Calculations with PBEsol in VASP are made for one candidate after another, to find which of 9 crystals of space group Amm2 has a density of 5.06 g/cm³ within 0.10 g/cm³.

The following table lists the mean atomic mass of each candidate, which is already known.

```
candidate     mean atomic mass (u)
Sc2InN3                      41.13
Na3LiCr2O8                   21.99
AlGaIn2As4                   78.25
Mg5Al3                       25.31
TiAl4Ni                      35.75
BaZr2PbO6                    62.30
Nb3Cu2TeS6                   60.48
Mg2ZnHgSe2S2                 67.08
CaZnCd2O4                    49.28
```

Earlier results for crystals of space group Amm2 show that those with a higher mean atomic mass mostly have a higher density. This guides the choice of candidates.

The calculation for TiAl4Ni, the first candidate, gives a density of 4.13 g/cm³. This is too low, so a crystal with a higher mean atomic mass is taken next: CaZnCd2O4, whose mean atomic mass is 49.28 u. It gives 5.35 g/cm³. From a straight line through the last two points, a mean atomic mass of about 46.06 u is expected to meet the target. Sc2InN3 comes closest at 41.13 u and gives 4.99 g/cm³. With the target at 5.06 g/cm³, this result is close enough, and the search concludes with this crystal.